Y (hcp): finding the strain along [11-20] under uniaxial stress that gives the wanted uniaxial stress

The uniaxial stress of Y (hcp) should come to 0.98 GPa (tolerance 0.10 GPa). The strain along [11-20] under uniaxial stress is varied, and each setting is calculated with r2SCAN in VASP 6.6.1. Runs can be done only at -1.5, -0.75, +0.75 and +1.5 %.

At -0.75 % the result is -0.49 GPa. Current value too low. As more stretching needs more tensile stress, +0.75 % is the setting to try now. It gives 0.48 GPa. Straight-line estimate: +1.52 %. The run at +1.5 %, nearest to it, yields 0.94 GPa. That is within the tolerance of the target, so the search stops here.